Searching films with (110) faces for a given ionisation energy

Which of these 11 films with (110) faces has an ionisation energy of 6.67 eV, within 0.08 eV? Each candidate is calculated in turn, with PBE+D4 in VASP. Structures: relaxed first with PBEsol, a separate method. We start from known values. Earlier calculations give the following band gap for the candidates:

```
candidate      crystal structure                     film  band gap (eV)
Hg2TeSe(110)              Pmc2_1                    7.7 Å           0.64
Ga5B2N7(110)                   –   11 Å, B at the surface           1.32
Ga5In2N7(110)                  –  11 Å, In at the surface           0.23
Al2Ga5N7(110)                  –  11 Å, Al at the surface           1.66
CaSO4(110)                 F-43m                    9.0 Å           4.03
In2SbP(110)                    –   8 Å, Sb at the surface           0.51
Si2N2O(110)               Cmc2_1                    9.4 Å           3.64
ZnSe(110)            zinc blende                   10.0 Å           1.86
GaP(110)                       –   10 Å, P at the surface           0.94
Rb2IBr(110)               P4/mmm                   14.2 Å           4.08
RbBr(110)              CsCl type                    8.6 Å           3.58
```

In films with (110) faces, the ionisation energy is mostly higher where the band gap is larger. Earlier results show this, and we use it to choose.

For Ga5B2N7(110), the first candidate, the calculation gives 6.21 eV.

The last result is too low. So a crystal with a larger band gap is next: ZnSe(110), with 1.86 eV. It gives 5.63 eV.

ZnSe(110) breaks the rule of thumb. Its result lies further from the target. Other factors besides the band gap matter. The search continues. Since the result is too low, the next candidate has a larger band gap. This is CaSO4(110), with 4.03 eV. Its result: 6.65 eV.

That is close enough to 6.67 eV. This crystal is the answer.